Calculations with PBEsol in VASP are used to find the biaxial strain in the (001) plane at which the in-plane stress of CoNiSi4 (P4/mmm) comes to 4.59 GPa, within 0.50 GPa. Runs are possible at -2, -1, +1 and +2 %, and not at any setting in between.

The result of the first run, at +1 %, is 2.35 GPa. It is known that more stretching needs more tensile stress. As the value obtained so far is too low, the search moves to +2 %, and the result there is 4.35 GPa. With 4.35 GPa at +2 %, the target is reached. In total, two runs were made.